Question: at which pressure does PrO2 (fluorite) reach a density of states near the Fermi level of 2.547 states/eV per atom, to within 0.008 states/eV per atom? The answer comes from PBEsol calculations run in the unnamed plane-wave code. Keep in mind that results exist only at 0, 4, 8 and 12 GPa.

A first calculation at 0 GPa comes out at 2.606 states/eV per atom. An extreme setting was tried first. The value there is too high. Only one direction is left open. Setting 4 GPa is run next. It yields 2.552 states/eV per atom. That counts as a match for the target, and the search ends here after two runs.